Calculations with Stillinger-Weber in LAMMPS were run for Cd3Se2S (R3) to find the share of Cd replaced by Zn giving a mean nearest-neighbour distance of 2.5637 Å, within 0.0080 Å. Only the settings 0, 16.7, 66.7, 83.3 and 100 % were accessible to the calculations.

A first run was made at 16.7 %. It gave 2.4978 Å. This came out too low, but one run alone did not show the direction, so a second run followed at 83.3 %, giving 2.4159 Å. That moved away from the target, and we turned to the other side with a run at 0 %, which gave 2.5651 Å. With this result inside the tolerance, the search was complete after three runs.